**Selection among point defects in crystals that contain zirconium by change in volume per atom**

The question is which of 16 point defects in crystals that contain zirconium has a change in volume per atom of −2.163 %, within 0.200 %. The change in volume per atom is calculated for one candidate at a time with r2SCAN+D3(BJ) in VASP 6.6.1. The following table lists the candidates together with their distance to the site's neighbours, taken from earlier calculations.

```
candidate	crystal structure	defect	mean distance to neighbours (Å)
Zr2Hf3Te5S5	P3m1	16.7% Sc	2.552
ZrHf2Se3S3	P3m1	12.5% Nb	2.572
ZrHf2Se4S2	P3m1	12.5% Cl	2.675
ZrVSe2S2	P-3m1	25% As	2.500
ZrMoS4	P-6m2	Se-doped, cell of 24 atoms	2.567
ZrHf4Se10	P-3m1	10% Sb	3.014
ZrHfTi2Se8	P3m1	4.17% P	2.431
ZrPtTeSe3	P3m1	Bi-doped, cell of 24 atoms	2.737
ZrS2	CdI2 type	P-doped, cell of 27 atoms	2.583
ZrHfTeSe3	Pm	Nb-doped, cell of 24 atoms	2.654
ZrO2	CdI2 type	8.33% N	2.187
ZrTiTeSe3	Pm	Sn-doped, cell of 24 atoms	2.759
Zr2Sn2SeS7	P3m1	Al-doped, cell of 36 atoms	2.450
ZrSn2SeS5	P3m1	As-doped, cell of 36 atoms	2.711
ZrCl3	P6_3/mcm	Sn-doped, cell of 24 atoms	2.855
Zr3Te2	I4/mmm	I-doped, cell of 25 atoms	3.003
```

For point defects in crystals that contain zirconium, previous calculations indicate that the change in volume per atom is mostly larger where the distance to the site's neighbours is larger. The candidates are selected on this basis.

1. The first calculation, for As-doped ZrSn2SeS5, yields a change in volume per atom of −0.079 %.
2. The result exceeds the target. The next candidate is therefore Al-doped Zr2Sn2SeS7, whose distance to the site's neighbours is smaller at 2.450 Å. Its result is −2.921 %.
3. Joining the two most recent results by a straight line indicates a distance to the site's neighbours of about 2.520 Å. Among those left, ZrVSe2S2 with 25% As (2.500 Å) lies nearest and gives −2.193 %.

This is the crystal that was looked for, and the search stops here.